Calculations with PBEsol in VASP serve to determine the biaxial strain in the (0001) plane at which SiC (R3m) reaches a strain normal to the plane of 0.50 %, within 0.05 %. The accessible settings are limited to -2.4, -1.2, +1.2 and +2.4 %, and no intermediate values can be run.

The search starts at +1.2 %, which gives -0.25 %.
So far the result is too low, and a crystal that is stretched in a plane usually gets thinner across it. This points to -1.2 % as the next setting, which yields 0.26 %.
Drawing a straight line through the last two results points to about -2.3 %. At -2.4 %, the nearest setting available, the result is 0.53 %.
The search is complete, since this value is within the tolerance.